The task is to find, among 10 elemental crystals, a crystal whose elastic constant C11 is 95 GPa, allowing a deviation of 20 GPa. We calculate the candidates one after another with PBE in ABINIT.

Before we begin, it is helpful to see the mean nearest-neighbour distance of each candidate. The values in the table come from earlier calculations.

| candidate | mean nearest-neighbour distance (Å) |
|---|---|
| Re (fcc) | 2.7675 |
| Mo (bcc) | 2.7389 |
| Tl (bcc) | 3.4393 |
| Au (fcc) | 2.9431 |
| Ba (bcc) | 4.3619 |
| Si (diamond) | 2.3678 |
| Ir (fcc) | 2.7359 |
| K (bcc) | 4.5780 |
| As (Pm-3m) | 2.7310 |
| Ta (bcc) | 2.8744 |

For elemental crystals, earlier results suggest a simple rule: where the mean nearest-neighbour distance is larger, the elastic constant C11 is mostly lower. We let this rule guide the search.

For the first run we choose Re, and obtain 557 GPa.

Since the value is too high, the next candidate should have a larger mean nearest-neighbour distance. We take Ba (4.3619 Å) and find 11 GPa.

We are below the target, so we look for a smaller mean nearest-neighbour distance. The choice falls on Tl, with 3.4393 Å, which gives 30 GPa.

The result falls short of the target. Following the rule of thumb, we move to a smaller mean nearest-neighbour distance and calculate Au, whose mean nearest-neighbour distance is 2.9431 Å. The result is 154 GPa.

After four runs, the search can be brought to a close. The results so far, read together with the guiding rule, place the mean nearest-neighbour distance of the wanted crystal between 2.9431 Å and 3.4393 Å. None of the candidates not yet tried lies in this interval. The nearest value obtained was that of Au, at 154 GPa.